# Dependence of the lattice parameter a of CdPb3Te2Se2 (R-3m) on share of Se replaced by S

This section locates, by PET-OMAD-S calculations in UPET, the share of Se replaced by S for which the lattice parameter a of CdPb3Te2Se2 (R-3m) equals 7.445 Å within 0.006 Å. Calculations are available only at 0, 33.3, 50, 83.3 and 100 %.

Starting at 100 %, we obtain 7.429 Å. Starting from an extreme setting, the first run fell short of the target. With one side of the range excluded, 50 % was chosen next and gave 7.487 Å. A straight line through the two most recent points meets the target near 86 %. The run at 83.3 %, the nearest possible setting, yields 7.447 Å. With this, the search for 7.445 Å is complete after three runs.

The runs described above are listed below in the order in which they were made.

```
share replaced (%)  a (Å)
100                 7.429
50                  7.487
83.3                7.447
```